Calculations with MACE-MPA-0 in MACE 0.3.16 were used to determine the shear strain between [0001] and [1-100] at which Co3PtSi4 (R3) attains a mean nearest-neighbour distance of 2.339 Å, within 0.001 Å. Within this study, runs can be made at 0, +1.2, +2.4 and +3.6 % and at no other setting.

Starting from 0 %, we obtain 2.350 Å.

+1.2 % was tried next, because the first run, made at the end of the range of settings, gave a value that was too high and left candidates on one side only. It gave 2.349 Å.

Because the previous step did not go far enough, the next run was at +2.4 %. It gives 2.346 Å.

The last step went in the right direction but not far enough, so we continued to +3.6 %, which gives 2.339 Å.

After four runs, the setting +3.6 % gives 2.339 Å, which meets the target of 2.339 Å.